This experiment searches 11 crystals of three elements for a mean nearest-neighbour distance of 2.275 Å, with a tolerance of 0.030 Å. The mean nearest-neighbour distance of each candidate is obtained separately with SevenNet-0 in SevenNet. Known mean atomic mass of the candidates:

```
candidate,structure,mean atomic mass (u)
GdPd2P2,I4/mmm,86.41
VCr2N3,P-6m2,32.83
LiBiS2,R-3m,70.01
ZnSn5O6,P-3m1,62.91
Ni3PtSi4,Pm,60.44
Fe2CoO4,spinel,33.52
LaBO3,Pnma,39.54
ScInN2,P4/nmm,46.95
CaAgAs,P6_3/mmc,74.29
In2SbP,R3m,95.59
Cs6Br4O,R-3c,103.01
```

Within crystals of three elements, the mean atomic mass and the mean nearest-neighbour distance have so far tended to rise together, those with a higher mean atomic mass mostly having a larger mean nearest-neighbour distance. This informs the selection. Fe2CoO4 is calculated first, giving a mean nearest-neighbour distance of 2.021 Å. Since the value lies below the target, ScInN2 is chosen for its higher mean atomic mass of 46.95 u. Its result is 2.264 Å. That identifies the crystal in question, and the search stops here.